### SnO2 (C2/m): setting the volume per atom by means of share of Sn replaced by Zr

The question addressed here is which share of Sn replaced by Zr gives SnO2 (C2/m) a volume per atom of 13.9 Å³, with a tolerance of 0.1 Å³. The answer is obtained from rigid-ion Morse calculations in LAMMPS 22 Jul 2025. Runs can be carried out at 0, 25, 50, 75 and 100 % only.

The first run, at 100 %, gives 15.1 Å³. At the extreme setting used first, the computed value is too high. The remaining settings lie on a single side, and 50 % is taken next. It gives 14.5 Å³. The direction of the last step was correct, though the target was not yet reached. A run at 25 %, further along, yields 14.3 Å³. The last step went in the right direction but not far enough, so the next run is made further on, at 0 %. It gives 13.9 Å³. This value agrees with the target of 13.9 Å³ within the tolerance, so no further run is required.